**A target longitudinal speed of sound among crystals that contain bismuth**

The task: find one of 12 crystals that contain bismuth whose longitudinal speed of sound is 4.74 km/s, within 0.06 km/s. We calculate candidates one by one with PBEsol in SIESTA. For each candidate, earlier calculations provide the mean nearest-neighbour distance. We list these values below.

| candidate | structure | mean nearest-neighbour distance (Å) |
|---|---|---|
| Na3Bi | P6_3/mmc | 3.1678 |
| Li2Mg2BiAs | P-4m2 | 2.7684 |
| AlIn3Bi2P2 | R3m | 2.6561 |
| AlInBi2 | R3m | 2.8034 |
| KRu2BiO6 | P4/mmm | 2.0937 |
| CaLiBi | half-Heusler | 3.1019 |
| Li9BiSb2 | Immm | 2.8274 |
| Li3Bi | P6_3/mmc | 2.7596 |
| PtBi2 | Pa-3 | 2.7967 |
| NaBiSe2 | R-3m | 2.9747 |
| CaMg2Bi2 | P-3m1 | 3.0048 |
| BiPS4 | I-4 | 2.2065 |

Among crystals that contain bismuth, a larger mean nearest-neighbour distance mostly goes with a lower longitudinal speed of sound, as earlier results show. This guides our next pick. We start with PtBi2. The result is 3.22 km/s. This is too low. So we pick a crystal with a smaller mean nearest-neighbour distance: BiPS4, with 2.2065 Å. It gives 3.60 km/s. Below the target. Next comes KRu2BiO6, with a smaller mean nearest-neighbour distance of 2.0937 Å. It gives 6.34 km/s. We stop the search after three runs. The results and the rule behind the search say that the wanted crystal should have a mean nearest-neighbour distance between 2.0937 Å and 2.2065 Å. None of the untried candidates lies there. Among the crystals tried, BiPS4 comes closest, at 3.60 km/s.